At which strain along [001] under uniaxial stress does the volume per atom of CuGe3Te4 (Cmmm) reach 25.077 Å³, within 0.010 Å³? Calculations with PBE in VASP answer this. Calculations can be run at -0.8, 0, +0.8 and +1.6 % and at no other settings.

The first run, at 0 %, gives 25.157 Å³.
The value is too high, and stretching a crystal usually gives it more volume. The next setting is therefore −0.8 %, with a result of 25.075 Å³.
This is within the tolerance, so the search ends.